This search fixes the strain along [001] under uniaxial stress for which NbCoCu (Imma) reaches a volume per atom of 12.74 Å³, give or take 0.01 Å³. Calculations: PBEsol, VASP 6.6.1. The only settings we can calculate are -2.4, -1.2, 0, +1.2 and +2.4 %.

At -2.4 % the calculation returns 12.67 Å³. The current value is too low. Because stretching a crystal usually gives it more volume, the search continues with 0 % and gets 12.74 Å³. The value is close enough to 12.74 Å³, so the search closes after two runs.